The aim is to find the biaxial strain in the (0001) plane at which La2MgSiO6 (R-3) has an effective electron mass of 0.629 mₑ to within 0.020 mₑ. Each run is a PBEsol calculation in VASP. Runs are restricted to -3.6, -2.4, -1.2 and 0 %, with no intermediate settings possible.

Starting from 0 % gives 0.955 mₑ.

Too high a value from the first run, made at the outermost setting, leaves one side to search. Running -2.4 % next yields 0.688 mₑ.

The direction is right, so the search continues further, to -3.6 %, and obtains 0.597 mₑ.

The search ends without a match. The results at -3.6 % and -2.4 %, which are neighbours among the available settings, bracket 0.629 mₑ, yet both fall outside the tolerance. -3.6 % comes closest, at 0.597 mₑ. Linear interpolation puts the target near -3.2 %.